# Finding the pressure that gives Li7AuO4 (R-3m) a chosen volume per atom

Our target is a volume per atom of 12.53 Å³ for Li7AuO4 (R-3m), with a tolerance of 0.20 Å³. The setting we vary is the pressure, and each run uses PBE in VASP. The available settings are 0, 4, 8 and 16 GPa. Calculations at any other setting cannot be requested.

The first run, at 0 GPa, gives 12.86 Å³. The next run uses 4 GPa. It was chosen because the value so far is too high and because pressure lowers the volume per atom. The result is 12.03 Å³. At this point the search has run out of settings to try. The results for 0 GPa and 4 GPa, which sit next to each other, lie on either side of 12.53 Å³, but both fall outside the tolerance. We report 0 GPa as the closest, with 12.86 Å³, and note that linear interpolation would place the target near 1.6 GPa.